## Adjusting share of F replaced by H to reach a given mean nearest-neighbour distance in MgZnF4 (P-42_1m)

Goal: a mean nearest-neighbour distance of 1.834 Å for MgZnF4 (P-42_1m), within 0.004 Å, set by share of F replaced by H. All runs are PET-MAD-S 1.6 calculations in UPET. Runs are possible only at 0, 12.5, 62.5, 75 and 100 %.

The search begins at 12.5 %, with a result of 1.905 Å.

This is too high, and one run does not show which direction lowers it. A second run at 62.5 % gives 1.844 Å.

From a straight line through the last two points, the target lies near 71 %. At 75 %, the nearest setting, the result is 1.834 Å.

At 75 %, with 1.834 Å, the target of 1.834 Å is met. The search took three runs.

Below, the runs appear in the order in which they were made, with their results.

| share replaced (%) | mean nearest-neighbour distance (Å) |
|---|---|
| 12.5 | 1.905 |
| 62.5 | 1.844 |
| 75 | 1.834 |